Matching a wanted ionisation energy within films that contain sulfur

We seek a crystal among 10 films that contain sulfur with an ionisation energy of 4.8 eV, within 0.1 eV. The ionisation energy is computed for one candidate at a time. The calculations use RPBE in GPAW. A separate relaxation with PBEsol gave the crystal structures.

The band gaps below are taken from earlier calculations, one per candidate.

\begin{tabular}{lrrr}
\hline
candidate & crystal structure & film & band gap (eV) \\
\hline
Sn2SeS(100) & Pmn2\_1 & 6.2 Å & 0.65 \\
BaCSNCl(010) & P2\_1/m & 9.1 Å & 4.06 \\
Ti2SO3(001) & – & 9 Å, S at the surface & 1.94 \\
ZrSO(001) & P2\_13 & 5.7 Å & 2.31 \\
CdZnS2(11-20) & P3m1 & 7.9 Å & 2.34 \\
CuAgAs2S2(100) & Pmn2\_1 & 5.7 Å & 1.09 \\
Na2S(001) & Pnma & 4.2 Å & 1.54 \\
In2SeS(100) & Pmn2\_1 & 6.0 Å & 0.73 \\
ZnHgS2(11-20) & P3m1 & 7.9 Å & 1.70 \\
PbS(110) & rock salt & 16.7 Å & 0.90 \\
\hline
\end{tabular}

The choice rests on earlier results for films that contain sulfur. There, a larger band gap mostly comes with a higher ionisation energy. PbS(110) is calculated first. Its ionisation energy is 4.4 eV. Too low. The next candidate needs a larger band gap. We take CuAgAs2S2(100), at 1.09 eV. The result is 4.8 eV. This crystal meets the target of 4.8 eV. The search stops here.